At which pressure does Al4GaIn3O12 (R3) have a band gap of 3.24 eV, within 0.02 eV? Calculations with revPBE in GPAW provide the answer. The atomic positions and cell shapes had already been relaxed with PBEsol before the present calculations. Runs exist for 0, 5, 10 and 20 GPa and for no other settings, so the question has to be answered on this grid.

Our first run is at 0 GPa. It gives 2.87 eV. Since the first run, made at the end of the range, gave a value that was too low, every setting that could raise it lies on the same side. We take 5 GPa next and find 2.99 eV.

Drawing a straight line through the last two results, we expect the target near 15.4 GPa. We run the closest available setting, 20 GPa, and obtain 3.25 eV. Since this lies within the tolerance, no further runs are needed. In total the search took three runs.